The question addressed is at which pressure the electronic permittivity of CsKCl2 (R-3m) comes to 2.47, within 0.02. It is answered with PBEsol calculations in VASP. No settings other than 0, 2, 4 and 6 GPa can be used for runs.

A value of 2.81 results from the initial run at 6 GPa. 4 GPa was chosen next and gave 2.71. It was selected because the first run, made at an extreme setting, gave a value that was too high, which leaves only the settings on one side.

A straight line through the last two runs reaches the target at about −0.8 GPa. The nearest available setting, 0 GPa, gives 2.47. This lies within the tolerance of the target, and the search is stopped here.

All runs are reported below in the sequence in which they were performed.

```
pressure (GPa)  electronic relative permittivity
6                                           2.81
4                                           2.71
0                                           2.47
```